**Biaxial strain in the (0001) plane as a route to a target density in Ba2LaSbO6 (R-3)**

Calculations with PBEsol in Quantum ESPRESSO are used to find at which biaxial strain in the (0001) plane the density of Ba2LaSbO6 (R-3) comes to 6.602 g/cm³, within 0.004 g/cm³. Runs could be performed at -1.5, -1, -0.5 and 0 % and at no other settings.

The search begins at 0 %, which gives 6.546 g/cm³. Here the value was too low, and stretching a crystal usually lowers its density. The next setting chosen on that basis was −0.5 %, giving 6.575 g/cm³. On a straight line through the two latest results, the target falls at about −0.97 %, and the run at −1 %, the nearest available setting, gives 6.604 g/cm³. That result is within the tolerance, and no further runs were needed.